We have 11 crystals that contain sodium and want one whose band gap is 2.1 eV, give or take 0.1 eV. The band gap is calculated with GPAW at the PBEsol level, one crystal at a time.

Before we begin, it helps to look at the formation energy of each candidate, known from earlier calculations.

| candidate | structure | formation energy (eV/atom) |
|---|---|---|
| K2Na2H3Cl | I4/mmm | -0.56 |
| Na2Li4InSb | R-3m | -0.35 |
| NaLiMn3Te4 | Cm | -0.19 |
| NaZnP | half-Heusler | -0.23 |
| Na2LiSb | P6_3mc | -0.44 |
| RbNaSeO4 | P-3m1 | -1.37 |
| Na3AsS4 | I-43m | -0.78 |
| KNa2CoF6 | Fm-3m | -2.21 |
| NaSrHfNbO6 | F-43m | -2.98 |
| NaAu3 | Fm-3m | -0.10 |
| K3Na3Sb2O8 | P2 | -1.62 |

We can use earlier results for crystals that contain sodium here: those with a higher formation energy mostly have a smaller band gap, so this guides the choice.

Our first calculation is for Na2Li4InSb, and it gives 0.0 eV. We are below the target, so we go to K3Na3Sb2O8, whose formation energy is lower at -1.62 eV/atom. This gives 2.1 eV. That falls within the tolerance, so the search among the crystals is complete.